# Share of Si replaced by Ge and the lattice parameter a of Si (P6_3/mmc)

Using PET-OMAD-S in UPET, I searched for the share of Si replaced by Ge at which Si (P6_3/mmc) has a lattice parameter a of 3.9948 Å, within 0.0080 Å. Only the settings 0, 25, 50, 75 and 100 % are open to calculation here.

I started at 75 %, which gives 3.9446 Å. Since the result is too low and one run cannot show the direction, I ran a second calculation at 50 %. The result is 3.8983 Å. The last step went the wrong way, so I ran 100 %, on the other side. It gives 3.9920 Å. I accepted this value, since it lies within the tolerance, and made no further runs.